**Finding the strain along [001] under uniaxial stress at which HfTiO4 (P2_1) reaches a target density**

Calculations with PBEsol in Quantum ESPRESSO are used to find the strain along [001] under uniaxial stress at which the density of HfTiO4 (P2_1) equals 7.59 g/cm³ within 0.01 g/cm³. Runs are restricted to 0, +1, +2 and +3 %, and the search is confined to these settings.

Starting at 0 %, the result is 7.68 g/cm³.

It is known that stretching a crystal usually lowers its density. Because the current value is too high, the next run used +2 % and obtained 7.59 g/cm³.

Since the result is within the tolerance, the search ends.